### A target elastic constant C12 among crystals of two elements

One at a time, 12 crystals of two elements are calculated with PET-OMAD-S in UPET 0.3.1 until one shows an elastic constant C12 of 52 GPa, within 6 GPa.

Earlier calculations provide the volume per atom for every candidate, as collected in the following table.

| candidate | volume per atom (Å³) |
|---|---|
| YAu2 (I4/mmm) | 20.141 |
| SiGe5 (I-4m2) | 22.233 |
| ZrRh3 (Cu3Au type) | 14.838 |
| Ni4W (I4/m) | 11.284 |
| LiAg2 (CdI2 type) | 16.007 |
| Ca2As (I4/mmm) | 26.374 |
| NbMo (CsCl type) | 16.292 |
| NbH2 (fluorite) | 7.682 |
| Zn2Bi (P6_3/mmc) | 20.895 |
| NbRh3 (Cu3Au type) | 14.197 |
| Ta3C2 (R3m) | 12.586 |
| PtTe2 (CdI2 type) | 24.462 |

Earlier results for crystals of two elements show that those with a larger volume per atom mostly have a lower elastic constant C12, which guides the choice among these candidates.

The search starts with YAu2, which gives 92 GPa. Since the result is too high, the next candidate has a larger volume per atom. This is PtTe2, at 24.462 Å³, and it gives 54 GPa. The crystal thus meets the target within the tolerance, and the search ended.